At which share of Pb replaced by Sn does the lattice parameter c of MgPbSe2 (R-3m) come to 20.310 Å, within 0.020 Å? We answer this with PBE calculations in Quantum ESPRESSO. Only the following settings can be computed: 0, 33.3, 66.7 and 100 %.

A run at 33.3 % comes first. It returns 20.516 Å. The result exceeds the target. We need a second point to see the trend. At 100 %, the value is 20.299 Å.

This is close enough. The search is complete after two runs. Interpolated between runs, the exact target of 20.310 Å lies near 96.6 %.